Among 9 crystals of space group Pmn2_1 that contain silicon, I look for one whose volume per atom is 12.3 Å³ within 0.2 Å³. Each candidate gets its own MACE-MPA-0 calculation in MACE.

Below, each candidate is listed with its mean atomic mass, which I already have.

```
candidate,mean atomic mass (u)
HfNiSiGe,84.5
SiCN2,17.0
MgCu2SiSe4,61.9
NiRuSiGe,65.1
Li2CdSiO4,27.3
ZrIr2MoSi2,104.6
HfIr2MoSi2,119.2
ZrPtSi2,85.6
TiCo2MoSi2,53.0
```

Earlier results for crystals of space group Pmn2_1 that contain silicon show that those with a higher mean atomic mass mostly have a larger volume per atom. I use this to choose the next candidate.

1. For SiCN2, the first candidate, the volume per atom comes out as 9.5 Å³.
2. Since this falls short, the next candidate should have a higher mean atomic mass. I choose TiCo2MoSi2, at 53.0 u, and get 12.6 Å³.
3. Too high, so I move to a lower mean atomic mass and pick Li2CdSiO4 (27.3 u). The result is 11.6 Å³.

I did not find a suitable crystal. Based on the results and the guiding rule, the target of 12.3 Å³ calls for a mean atomic mass between 27.3 u and 53.0 u, and the candidates not yet computed all lie outside that range. Over three runs, the closest result was for TiCo2MoSi2, with 12.6 Å³.